# Searching crystals of four elements for a given effective hole mass

So we have 10 crystals of four elements to pick from. Target effective hole mass: 2.648 mₑ, tolerance 0.100 mₑ. Calculations are LDA in SIESTA 5.4.2, one crystal at a time. We didn't relax the structures in this step. They'd been relaxed with r2SCAN before. Earlier calculations gave the band gap for every candidate. The table lists them.

```
candidate	structure	band gap (eV)
Al2In6AsP7	P3m1	0.895
Al2PbB2O7	R32	4.286
Al2Ga6AsP7	P3m1	1.172
Sc2AlBN4	Pm	1.940
AlGa6As5P2	R3m	0.746
Hf4NiPt3Ge4	R3m	0.800
Rb2KAsF6	Fm-3m	4.386
Ge4SnTe2Se3	I4mm	0.345
Zr2SnPbO6	Pmm2	1.477
AgAu3Bi4O8	Imm2	1.065
```

For crystals of four elements, a larger band gap mostly goes with a larger effective hole mass. That is what earlier results show. So it guides our choice.

For Zr2SnPbO6, the effective hole mass is 0.570 mₑ. That's our starting point. That's below the target. We go for a larger band gap: Al2PbB2O7, with 4.286 eV. Result: 3.629 mₑ. That's above the target. We go for a smaller band gap: Sc2AlBN4, with 1.940 eV. Result: 0.650 mₑ. So the search ends without a match. From what we have seen, and from the rule we used, the right crystal would have its band gap between 1.940 eV and 4.286 eV. No remaining candidate has that. The closest was Al2PbB2O7, with 3.629 mₑ.